For SiGeSn2O8 (P2/m), the question is what biaxial strain in the (001) plane gives a minimum direct gap of 1.598 eV, within 0.020 eV. Runs at different settings were calculated in CP2K 2026.2 with PBE+D3(BJ). For the relaxation of the crystal structures, PBEsol was used, a different method from the one behind these values. Only a fixed set of settings is available for the runs, namely -3, -2, -1 and 0 %.

The value at 0 %, the first setting tried, is 1.457 eV. Since the first result was too low and it came from the setting at the very end of the range, the search had to move in the only direction left. This led to -2 %, which gave 1.753 eV. A straight line through the last two runs reaches the target at about -1.0 %. The nearest setting available is -1 %, which gives 1.588 eV. This meets the target of 1.598 eV within the tolerance, and the search ends.

For reference, the runs described so far are summarised below in the order in which they were done.

```
strain (%)	minimum direct gap (eV)
0	1.457
-2	1.753
-1	1.588
```